## A screen of films that contain lithium by electron affinity

Which of 16 films that contain lithium reaches an electron affinity of 4.78 eV, to within 0.10 eV? Candidates are calculated in turn with PBE in ABINIT 10.8.3. For each candidate, the band gap is known from earlier calculations and appears in the following table.

```
candidate         crystal structure                     film  band gap (eV)
Li4SeS(11-20)                  R-3m                    4.2 Å            3.2
LiSi2N3(110)                      –   9 Å, Li at the surface            3.6
Li2PdH4(101)                 I4/mmm                    3.7 Å            2.5
Li5I3Cl2(110)                     –  11 Å, Cl at the surface            2.9
LiAlO2(001)                P4_12_12                    6.3 Å            3.8
LiPN2(110)                    I-42d                    8.1 Å            2.9
Li2ZrO3(010)                   C2/c                   13.6 Å            2.9
Li2NbBiO6(11-20)                R-3                    7.9 Å            0.9
LiAgSi4N6(110)                    –   9 Å, Ag at the surface            1.9
LiI(110)                          –   11 Å, I at the surface            3.6
Na2Li4Te3(110)                    –   8 Å, Li at the surface            2.0
NaLiSi4N6(110)                    –   9 Å, Na at the surface            3.1
LiH(110)                  rock salt                   11.4 Å            3.1
LiAgF2(100)                  Pmn2_1                    9.4 Å            1.2
LiNbO3(11-20)                   R3c                   10.4 Å            3.1
LiCuSi4N6(110)                    –   9 Å, Cu at the surface            2.5
```

For films that contain lithium, earlier results link a larger band gap with a smaller electron affinity in most cases, which indicates where to look next.

Calculation starts with LiH(110), whose electron affinity comes out at 1.31 eV.

The value is too low, which points to a smaller band gap. The next candidate, LiAgF2(100) at 1.2 eV, gives 4.80 eV.

This is the crystal that matches 4.78 eV, found after two runs.